This example searches among 11 sheets that contain sulfur. The goal is a minimum direct gap of 1.034 eV, within 0.030 eV. Each run calculates one candidate with PBE+D3(BJ) in the unnamed plane-wave code.

Start with what is known. Earlier calculations give the following mean nearest-neighbour distances for the candidates.

```
candidate,form,mean nearest-neighbour distance (Å)
ZrHfSn2S8,single layer,2.5393
Cu2WS4,3 layers,2.2605
HfSn2SeS5,single layer,2.5691
GaInS2,3 layers,2.4430
ZrHfS4,single layer,2.5476
GaS,4 layers,2.3413
PtSnS4,2 layers,2.4291
GaInTeS,"parallel, S over Ga",2.6001
SnSeS,5 layers,2.6374
BiSb3Te5S,single layer,2.7739
WMoSe2S2,5 layers,2.4443
```

Earlier results for sheets that contain sulfur show that those with a larger mean nearest-neighbour distance mostly have a smaller minimum direct gap. We use this to choose the next candidate.

The search begins with GaInS2, which gives 1.111 eV. We are too high. A crystal with a larger mean nearest-neighbour distance should help. WMoSe2S2 has 2.4443 Å and gives 1.249 eV. The value for WMoSe2S2 went away from the target. The mean nearest-neighbour distance is clearly not the only factor. The search continues. We are too high. A crystal with a larger mean nearest-neighbour distance should help. ZrHfSn2S8 has 2.5393 Å and gives 1.540 eV. For ZrHfSn2S8 the value moved the wrong way. The rule of thumb fails here. The mean nearest-neighbour distance alone does not decide the result. We continue. We are too high. A crystal with a larger mean nearest-neighbour distance should help. SnSeS has 2.6374 Å and gives 0.910 eV. Fit a straight line to the last two results. The target then lies at a mean nearest-neighbour distance of roughly 2.6181 Å. So we take GaInTeS, whose mean nearest-neighbour distance is 2.6001 Å. It gives 1.016 eV. This is the crystal sought. We found it after five runs.